**Finding the biaxial strain in the (0001) plane that gives YSc3Al3N7 (R3m) the wanted band gap**

We want to find the biaxial strain in the (0001) plane at which YSc3Al3N7 (R3m) has a band gap of 0.268 eV, give or take 0.005 eV. To find it, we run PBEsol in VASP 6.6.1. Runs exist for 0, +1.2, +2.4 and +3.6 %. Those are the only settings we can pick from.

Our first setting is 0 %, and it gives 0.177 eV. So the opening run was at the edge of the range, and it gave too low a value. There is no room to go further out, which means every remaining candidate is on one side. We take +1.2 % next and get 0.213 eV.

We moved in the right direction but fell short, so the next run is further on, at +3.6 %, giving 0.269 eV. Since this is within the tolerance of the target value, there is no need for another run. If we interpolate between the runs, exactly 0.268 eV would come at about +3.56 %.